Finding the biaxial strain in the (0001) plane that sets the volume per atom of Si6SnC7 (R3m)

Question: at which biaxial strain in the (0001) plane does the volume per atom of Si6SnC7 (R3m) reach 11.19 Å³, within 0.04 Å³? We answer this with PET-OMat-S calculations in UPET. Runs can be done at -2, -1, 0, +1 and +2 % and nowhere else. Any answer has to come from one of these settings.

At 0 %, the first calculation gives 11.27 Å³. So far the result is too high. From physics, stretching a crystal usually gives it more volume. The next setting is chosen on the side this points to. -2 % gives 10.88 Å³. The target lies between the results at -2 % and 0 %. So the next run is at -1 %, between them. It gives 11.08 Å³. The search ends without a match. The target, 11.19 Å³, falls between the results for the neighbouring settings -1 % and 0 %. Both miss it by more than the tolerance. 0 % comes closest, at 11.27 Å³. Interpolating linearly gives about -0.4 %.

Below is a record of each run. The first row is the first run made.

<table>
<tr><th>strain (%)</th><th>volume per atom (Å³)</th></tr>
<tr><td>0</td><td>11.27</td></tr>
<tr><td>-2</td><td>10.88</td></tr>
<tr><td>-1</td><td>11.08</td></tr>
</table>